Target for Ba2IrO4 (I4/mmm): a volume per atom of 14.857 Å³, within 0.030 Å³. I vary the biaxial strain in the (100) plane and calculate each setting with PBEsol in the unnamed code. I can only run the calculations at -0.8, 0, +0.8 and +1.6 %.

I start at +0.8 %, which gives 15.086 Å³. Stretching a crystal usually gives it more volume. With the current value too high, that points me to -0.8 %, and the run there gives 14.809 Å³. The results at -0.8 % and +0.8 % bracket the target. I try 0 %, in between, and get 14.944 Å³. Between -0.8 % and 0 % there is no further setting to try. Their results bracket 14.857 Å³, but neither falls within the tolerance. I note -0.8 % as the closest, with 14.809 Å³, and a linear estimate of about -0.52 % for where 14.857 Å³ would be reached.

Below is each run from the steps above, kept in the order I carried them out.

| strain (%) | volume per atom (Å³) |
|---|---|
| 0.8 | 15.086 |
| -0.8 | 14.809 |
| 0 | 14.944 |